Which of 10 crystals of space group I-4 has a band gap of 1.00 eV, within 0.20 eV? The band gap is calculated with PBEsol in GPAW 26.7.0, one candidate at a time. For all candidates the mean atomic mass is known in advance, as listed here.

```
candidate,mean atomic mass (u)
CdCuAgSnSe4,89.8
Cu2HgSnTe4,119.6
SiPbS4,60.6
MgCdSn2P4,62.3
LaYScAlO6,39.6
SrCaW2O8,51.9
MgGa2SiAs4,61.4
Si4SnC5,29.1
MgCdCl4,46.4
Li2GePbSe4,76.2
```

Earlier results for crystals of space group I-4 show that those with a higher mean atomic mass mostly have a smaller band gap. This guides the choice of candidates.

The search begins with LaYScAlO6. Its band gap is calculated as 3.51 eV.

Since the result is too high, Li2GePbSe4 is chosen next for its higher mean atomic mass of 76.2 u. The result is 0.64 eV.

A straight line through the last two results puts the target at a mean atomic mass of about 71.6 u. Of the candidates left, MgCdSn2P4 comes nearest (62.3 u), and it gives 0.86 eV.

With the target at 1.00 eV, this result is close enough, and the search concludes with this crystal.